## Finding the pressure that brings TaPtSnS6 (P3m1) to a chosen mean nearest-neighbour distance

This search asks which pressure gives TaPtSnS6 (P3m1) a mean nearest-neighbour distance of 2.473 Å, to within 0.001 Å. Each step is a rev-vdW-DF2 calculation in VASP 6.6.1. Only the settings 0, 1, 2 and 3 GPa are available for calculation.

The search opens at 0 GPa with a result of 2.486 Å. So far the result is too high, and physics points the way: pressure usually brings the atoms closer together. The search therefore tries 1 GPa and obtains 2.482 Å.

Drawing a straight line through the two latest points puts the target near 3.3 GPa. At 3 GPa, the nearest setting we can use, the value is 2.473 Å. That meets the target of 2.473 Å within the tolerance, so no further runs are needed.